For CdZnS2 (P3m1), the biaxial strain in the (10-10) plane is varied until the minimum direct gap equals 2.680 eV within 0.010 eV. Each run uses PBE0@PBE in GPAW. The structures used here come from a prior relaxation with r2SCAN. The settings at which a run can be performed are -2.4, -1.2, 0, +1.2 and +2.4 %, and no intermediate values are available.

Run 1 is made at 0 %. Result: 2.913 eV. Above target. To find the direction, the next run is made at -1.2 %, which gives 2.934 eV. The last step moved the value away from the target. The next run is at +1.2 %, on the other side, and gives 2.796 eV. A straight line through the last two runs reaches the target at about +3.2 %. The nearest available setting is +2.4 %, which gives 2.680 eV. This meets the target of 2.680 eV: at +2.4 % the value is 2.680 eV. The search took four runs.